### Locating a prescribed bulk modulus among crystals of space group Pm

The aim of this search is to find which of 10 crystals of space group Pm has a bulk modulus of 272 GPa, within 5 GPa. The bulk modulus is calculated for one candidate at a time with MACE-MPA-0 in MACE 0.3.16.

Earlier calculations give the following values of the volume per atom for the candidates.

<table>
<tr><th>candidate</th><th>volume per atom (Å³)</th></tr>
<tr><td>NiPd3Pt2SiGe2</td><td>14.73</td></tr>
<tr><td>Mg3Zn5Te8</td><td>31.68</td></tr>
<tr><td>MgZnCd2Se4</td><td>27.81</td></tr>
<tr><td>CoNi2IrGe4</td><td>14.22</td></tr>
<tr><td>Cu2AgPd3Sn2</td><td>16.30</td></tr>
<tr><td>Ta2NbCN2</td><td>11.68</td></tr>
<tr><td>Li2Al2Se3S</td><td>22.87</td></tr>
<tr><td>Zn3CuO4</td><td>12.30</td></tr>
<tr><td>Ni3PdGe4</td><td>14.42</td></tr>
<tr><td>Cs2Y2S3O</td><td>27.30</td></tr>
</table>

Earlier results for crystals of space group Pm show that those with a larger volume per atom mostly have a lower bulk modulus, and this guides the choice of candidates. The first candidate is Mg3Zn5Te8, whose bulk modulus comes out as 42 GPa. The result lies below the target. Accordingly, Ta2NbCN2 was selected, whose volume per atom of 11.68 Å³ is smaller. Its calculation yielded 271 GPa. This crystal is therefore the one sought, and the search is concluded after two runs.